Calculations with LDA in VASP 6.6.1 are used to find the biaxial strain in the (001) plane that brings the strain normal to the plane of AgSnF6 (P-1) to 1.666 %, within 0.300 %. Calculations can be done at -3, -1.5, +1.5 and +3 % and at no other setting.

The search begins at +1.5 %, with a result of −1.448 %. It is known that a crystal that is stretched in a plane usually gets thinner across it. With the current value too low, the search continues at −1.5 %, which yields 1.527 %. This agrees with 1.666 % to within the tolerance, and the search is complete.